The task is to find the biaxial strain in the (001) plane at which the band gap of GaSb (zinc blende) reaches 0.879 eV, to within 0.005 eV. Calculations with mBJ in VASP are used to answer it. The geometries used here are those obtained from an earlier relaxation with r2SCAN. Calculations can only be run at the following settings: -2.4, -1.6, -0.8 and 0 %.

We began at -2.4 %, which gives 0.906 eV. Because the first setting was at the edge of the range and its value was too high, the remaining settings all lie in one direction. -1.6 % follows and returns 0.880 eV. That is close enough to the target, and the search stops at this point.